Which of 12 films that contain selenium has an electron affinity of 4.301 eV, within 0.050 eV? The electron affinity is calculated for one candidate at a time, with HSE06@PBE in GPAW. Relaxation of the structures preceded these runs and used PBEsol. Known band gaps from earlier calculations, listed by candidate:

```
candidate           crystal structure                     film  band gap (eV)
Bi2Se2O(100)                   P4/nmm                    8.1 Å            1.4
PdPtSe4(001)                   P2_1/c                    8.9 Å            0.9
Zn2HgSe3(100)                    Imm2                    8.2 Å            2.2
Zr5Se2O8(101)                       –  15 Å, Se at the surface            2.4
Bi2Se3(001)                      Pnma                   11.4 Å            1.6
Cd3TeSeS(010)                      Cm                    6.5 Å            2.4
ZnHgSeS(11-20)                    R3m                    6.1 Å            2.2
Zn4TeSe3(10-10)                     –  14 Å, Te at the surface            1.9
Nb2SeCO2(100)                    P2_1                    5.4 Å            1.9
Hg3SeS2(110)                        –  12 Å, Se at the surface            1.0
Mg2Zn2TeSe3(11-20)                  –   8 Å, Te at the surface            3.3
CdPbSeS(11-20)                    R3m                    4.1 Å            2.6
```

Among films that contain selenium, a larger band gap mostly goes with a smaller electron affinity. This is known from earlier results. The search uses it to pick candidates.

Starting candidate: Mg2Zn2TeSe3(11-20), with 3.261 eV. Too low. So the next pick has a smaller band gap. Zn4TeSe3(10-10), with 1.9 eV, gives 3.483 eV. That is too low. Next comes a crystal with a smaller band gap: Hg3SeS2(110), at 1.0 eV. It gives 4.763 eV. By a straight line through the last two points, the target lies at a band gap of about 1.3 eV. The next pick is Bi2Se2O(100) (1.4 eV), which gives 4.319 eV. This is the crystal the search was for. The search ends.